Out of 10 crystals of three elements, one with a net spin moment per atom of 0.32 μB is wanted, within 0.05 μB. The net spin moment per atom of each candidate is calculated separately, with LAK in VASP 6.6.1. All calculations used structures that had been relaxed beforehand with PBEsol.

From earlier calculations, the density of states near the Fermi level is already known for each candidate. The values are as follows.

<table>
<tr><th>candidate</th><th>structure</th><th>DOS within 0.2 eV of the Fermi level (states/eV per atom)</th></tr>
<tr><td>TiFeO3</td><td>R-3</td><td>0.184</td></tr>
<tr><td>Fe2PdPt</td><td>C2/m</td><td>0.697</td></tr>
<tr><td>MnFe2Si</td><td>Heusler</td><td>0.918</td></tr>
<tr><td>Mg4VN4</td><td>P-43m</td><td>0.315</td></tr>
<tr><td>CoPdGe</td><td>P4/nmm</td><td>0.419</td></tr>
<tr><td>Co3Ni2Cu3</td><td>Pmm2</td><td>0.599</td></tr>
<tr><td>Mn3Zn4Cu</td><td>Cmmm</td><td>0.530</td></tr>
<tr><td>FeNi6Pt</td><td>P4/mmm</td><td>0.864</td></tr>
<tr><td>TiVO4</td><td>I-4m2</td><td>0.523</td></tr>
<tr><td>Al4CoCu3</td><td>P3m1</td><td>0.350</td></tr>
</table>

The selection is guided by a trend seen in earlier results for crystals of three elements: a higher density of states near the Fermi level mostly comes with a larger net spin moment per atom.

The first candidate is Mg4VN4, and its net spin moment per atom comes out at 0.11 μB. This is too low, so the next candidate has a higher density of states near the Fermi level: Al4CoCu3, whose density of states near the Fermi level is 0.350 states/eV per atom. It gives 0.21 μB. Since the value is too low, the next choice is CoPdGe, with a higher density of states near the Fermi level of 0.419 states/eV per atom. The result is 0.31 μB. With this result, the search for a crystal near 0.32 μB is complete.